The task is to find, among 16 crystals of two elements, a crystal with a density of 4.11 g/cm³ within 0.40 g/cm³. We use PBE in the unnamed plane-wave code and treat the candidates one by one. Each candidate comes with a known mean atomic mass, listed here.

| candidate | mean atomic mass (u) |
|---|---|
| SnO2 (P4/mmm) | 50 |
| Ru5Mo (P-62m) | 100 |
| Al2Fe (cubic Laves) | 37 |
| CdTe3 (Cu3Au type) | 124 |
| Na2Sc (cubic Laves) | 30 |
| Pb3Se (R-3c) | 175 |
| SrW2 (P-3m1) | 152 |
| ScAl3 (P-6m2) | 31 |
| CdSi3 (P4/mmm) | 49 |
| TiGe4 (P4/mmm) | 68 |
| LaH3 (Fm-3m) | 35 |
| CsC2 (P3_121) | 52 |
| CuMo (WC type) | 80 |
| NiSi (rock salt) | 43 |
| ZrC3 (R32) | 32 |
| MoAs3 (P6_3/mmc) | 80 |

The choice of candidates draws on earlier results for crystals of two elements: within this group, a higher density mostly accompanies a higher mean atomic mass.

The search starts with NiSi. Its density is 5.41 g/cm³.

Since the result exceeds the target, the next candidate has a lower mean atomic mass. We take Na2Sc (30 u) and find 1.73 g/cm³.

From a linear estimate through the last two points, the target requires a mean atomic mass near 38 u. The nearest remaining candidate is Al2Fe, at 37 u, which gives 4.13 g/cm³.

With this crystal the search reaches its goal. It takes three runs in all.